Calculations with MACE 0.3.16 at the MACE-MPA-0 level are employed to determine the thickness of a film with (110) faces at which the mean nearest-neighbour distance of AlN (zinc blende) equals 1.864 Å within 0.002 Å. It should be kept in mind that the available settings are limited to 4.6, 6.2, 7.7 and 9.3 Å.

A calculation at 4.6 Å provides the starting value of 1.829 Å. A value that is too low at the very end of the range leaves only the settings on one side to be tried, and the search accordingly moved to 7.7 Å, where the result was 1.859 Å.

The last step went in the right direction but not far enough, so the next run is made further on, at 9.3 Å, giving 1.864 Å. This value is within the tolerance of the target, so no further runs were needed, and the search was complete after three runs.

Taken together, these calculations are summarized below in the order in which they were made.

| thickness (Å) | mean nearest-neighbour distance (Å) |
|---|---|
| 4.6 | 1.829 |
| 7.7 | 1.859 |
| 9.3 | 1.864 |